## Screening crystals that contain palladium by longitudinal speed of sound

The question is which of 13 crystals that contain palladium reaches a longitudinal speed of sound of 3.82 km/s, to within 0.10 km/s. Each candidate is calculated separately with HSE06, using the unnamed plane-wave code. The following table gives the mean nearest-neighbour distance of the candidates, taken from earlier calculations.

```
candidate             mean nearest-neighbour distance (Å)
SrPdGe3 (I4mm)                                       2.67
La2CuPd (P4/mmm)                                     3.19
GaPd (CsCl type)                                     2.67
Sr2ZrPdO6 (Fm-3m)                                    2.14
PdIrO2 (R-3m)                                        2.00
In2Pd (antifluorite)                                 2.77
Pd3Se2 (R32)                                         2.53
TiPd7 (Fm-3m)                                        2.76
PdPtSi2 (Pmn2_1)                                     2.42
PdGe (Pnma)                                          2.50
Zr3Al3Cu2Pd (P-62m)                                  2.61
AlPd (CsCl type)                                     2.64
PdPb (NiAs type)                                     2.80
```

For crystals that contain palladium, earlier results give a useful rule: when the mean nearest-neighbour distance is larger, the longitudinal speed of sound is mostly lower. The choice below follows this rule.

The first candidate is PdIrO2. Its longitudinal speed of sound comes out as 5.22 km/s.

The result is above the target. The next choice is a crystal with a larger mean nearest-neighbour distance: PdPtSi2, at 2.42 Å. It gives 5.36 km/s.

Against the expected tendency, PdPtSi2 moved the result away from the target. The mean nearest-neighbour distance alone does not determine the outcome. The search goes on. To lower the result, we choose a larger mean nearest-neighbour distance. The candidate PdPb (2.80 Å) gives 3.18 km/s.

Too low. Following the rule of thumb, we pick AlPd, with a smaller mean nearest-neighbour distance of 2.64 Å. The result is 5.61 km/s.

Linear estimate: a mean nearest-neighbour distance of about 2.76 Å. Nearest candidate left: TiPd7, with 2.76 Å. Result: 4.96 km/s.

Too high. Following the rule of thumb, we pick In2Pd, with a larger mean nearest-neighbour distance of 2.77 Å. The result is 3.78 km/s.

This matches the target of 3.82 km/s within the tolerance, so this crystal is the one we are looking for.